Target: a minimum direct gap of 4.94 eV, within 0.20 eV, among 14 crystals that contain silicon. Candidates are run one by one with RPBE in SIESTA. Structural relaxation used a different method, PBEsol.

The candidates and their known mean atomic masses:

```
candidate,structure,mean atomic mass (u)
HfCdSi2O7,C2,41.7
Si3N4,P6_3/m,20.0
HfSi3O8,P3m1,32.6
Hf3Si2GeN8,Pm,55.5
Si3GeO8,P3,23.7
Si11Sn,Cm,35.6
SnSiO4,P2_1,35.1
ZrSiC2,P3m1,35.8
ZnSiN2,R-3m,30.4
SiO2,Ima2,20.0
Si11Ge,Cm,31.8
Si3SnO8,P3,27.6
Si2GeSn3N8,Pm,42.6
ZrHf2SiO8,Pmm2,50.4
```

Earlier results for crystals that contain silicon show that those with a higher mean atomic mass mostly have a smaller minimum direct gap. This guides the choice here.

ZrHf2SiO8 is run first and yields 1.76 eV. The result falls short, so the search moves to a lower mean atomic mass: Si11Ge (31.8 u) yields 0.74 eV. The result for Si11Ge moved away from the target, against the rule of thumb. Mean atomic mass is not all that counts. The search goes on. To bring the value up, SiO2 follows, whose mean atomic mass of 20.0 u is lower. Result: 6.85 eV. The last two results, on a straight line, call for a mean atomic mass near 23.7 u. Si3GeO8 comes closest with 23.7 u and gives 5.02 eV. That matches the target of 4.94 eV, so this is the crystal sought. The search ends after four runs.